The goal is a density of 7.98 g/cm³, within 0.01 g/cm³, for FeMoB (Fmmm), and the setting we vary is the biaxial strain in the (001) plane. All runs use SevenNet-0 in SevenNet 0.13.0. Runs are only possible at the following settings: 0, +1, +2 and +3 %.

The search begins at 0 %, where the value is 8.28 g/cm³. Our current value is too high. Physics points the way here: stretching a crystal usually lowers its density. Following that, we moved to +2 % and obtained 8.08 g/cm³.

From a straight line through the previous two points, the target should lie at roughly +3.0 %. Running at the nearest setting, +3 %, gives 7.98 g/cm³. The result is within the tolerance, which completes the search after three runs.